## Tuning the volume per atom of HfV2O6 (C222) by biaxial strain in the (100) plane

This search concerned the biaxial strain in the (100) plane needed for HfV2O6 (C222) to reach a volume per atom of 21.07 Å³, within 0.02 Å³. The volume per atom was calculated with SevenNet-l3i5, using SevenNet. Runs could be performed only at -3, -2, -1 and 0 %.

The search began at 0 %, which gave 21.13 Å³.

The result up to this point had been too high. As stretching a crystal usually gives it more volume, -1 % lay on the side that should correct this, and it gave 21.06 Å³.

The result lay within the tolerance of the target, so the search for 21.07 Å³ was complete after two runs.

Interpolating between the runs, exactly 21.07 Å³ would have been reached at about -0.86 %.